Finding a crystal with a chosen density among crystals of four elements

Among 10 crystals of four elements, one with a density of 2.6 g/cm³, within 0.2 g/cm³, is to be found. Candidates are calculated one by one with PBE in Quantum ESPRESSO 7.5. The mean atomic mass is already known for every candidate, as listed below.

| candidate | structure | mean atomic mass (u) |
|---|---|---|
| TiTaSi3Ge | C2 | 64.28 |
| V2CuAuS4 | P-6m2 | 61.33 |
| NaLiAl2O4 | Pc | 18.49 |
| TaSiSnC | Pmm2 | 84.94 |
| AlGa2B2P5 | R3m | 34.29 |
| Na4ZrCO6 | C2 | 24.27 |
| BaMnBiP | I4/mmm | 108.06 |
| Li3SbAs2O6 | C2/m | 32.37 |
| Ba4NaSb3O | I4/mcm | 105.95 |
| Y2Sc3In2N7 | Imm2 | 45.74 |

Among crystals of four elements, a higher mean atomic mass mostly goes with a higher density, according to earlier results. This helps us choose the next candidate. We start with TaSiSnC. The calculation gives 8.3 g/cm³. The result is above the target. The next candidate should have a lower mean atomic mass, so we take Na4ZrCO6 (24.27 u) and obtain 2.7 g/cm³. Since this crystal meets the target, the search is finished after two runs.